Which of 12 crystals of space group Imm2 has a volume per atom of 10.304 Å³ within 0.900 Å³ is determined by CHGNet 0.3.0 calculations in the chgnet package, one candidate at a time. The table lists the known mean atomic mass of every candidate.

```
candidate	mean atomic mass (u)
IrRu3	124
In2Te3	122
Mg2Zn2CdTe5	93
Ge9Sn	77
In2S3	65
Nb3CrN4	48
V3Co2RuSi3	51
ZrTiNbN3	46
Nb2AsP	73
In2Se3	93
SiGeC14	17
Ga5SbAs4	77
```

The choice is guided by earlier results for crystals of space group Imm2: where the mean atomic mass is higher, the volume per atom is mostly larger as well.

1. The volume per atom of In2S3, the first candidate, comes out as 28.361 Å³.
2. This is too high, so a crystal with a lower mean atomic mass is next: SiGeC14, at 17 u. It gives 6.814 Å³.
3. The value is below the target. A candidate with a higher mean atomic mass, ZrTiNbN3 at 46 u, gives 10.938 Å³.

This lies within tolerance, so this crystal is the one sought.